**Finding the strain along [001] under uniaxial stress that gives Si3Ge2SnN8 (Pm) a chosen minimum direct gap**

At what strain along [001] under uniaxial stress does the minimum direct gap of Si3Ge2SnN8 (Pm) come to 3.73 eV, give or take 0.01 eV? This search answers the question with HSE06@PBE calculations run in GPAW. The structures were not relaxed with the method used for these calculations. They come from an earlier relaxation with PBE. Runs are available at -2, -1, 0, +1 and +2 % and at no other settings.

A first calculation at −1 % returns 3.87 eV. This is too high. With a single run we cannot tell which direction to move, so a second run is made at −2 %. It gives 3.91 eV. A straight line through the last two runs reaches the target at about +2.5 %. The nearest available setting is +2 %, which gives 3.63 eV. From the last two results, a linear estimate places the target at roughly +0.6 %. The run at +1 %, the nearest available setting, yields 3.73 eV. With this result inside the tolerance, we stop after four runs.

The table below lists every run described above, in the order in which it was made.

| strain (%) | minimum direct gap (eV) |
|---|---|
| −1 | 3.87 |
| −2 | 3.91 |
| 2 | 3.63 |
| 1 | 3.73 |